## Density of W2MoSi5Ge (Cm) as a function of biaxial strain in the (100) plane

Using r2SCAN in VASP 6.6.1, runs at several settings of the biaxial strain in the (100) plane are made until the density of W2MoSi5Ge (Cm) lies within 0.02 g/cm³ of 8.96 g/cm³. Calculations are available only at 0, +1, +2 and +3 %.

At 0 %, the first run yields 9.12 g/cm³. The value so far is too high. Since stretching a crystal usually lowers its density, the next setting is +1 %, which gives 8.97 g/cm³. This run is within the tolerance, and the search concludes after two runs.